For Ga4InSb4As (R3m), the biaxial strain in the (0001) plane is varied until the strain normal to the plane comes within 0.1 % of -1.0 %. All runs use PET-OMat-S in UPET 0.3.1. No setting other than -2, -1, +1 and +2 % is open for a run.

At +1 %, the first result is -0.5 %.

A value that is too high calls for a change of setting. It is known that a crystal that is stretched in a plane usually gets thinner across it. This points to +2 %. With +2 %, the value is -1.0 %.

The search ends here, after two runs. The result is within the tolerance.